Aim: find the pressure at which Sr2ZrO4 (I4/mmm) has a mean nearest-neighbour distance of 2.150 Å (tolerance 0.003 Å). Method: PET-MAD-S 1.6, run in UPET 0.3.1. Only 0, 4, 8 and 12 GPa can be run, and nothing else is available.

Run 1, at 0 GPa, gives 2.170 Å. 4 GPa next, because the value is too high and pressure usually brings the atoms closer together. Result: 2.149 Å. That meets the target of 2.150 Å within tolerance. No further runs needed. The runs, interpolated, would give exactly 2.150 Å at about 3.81 GPa.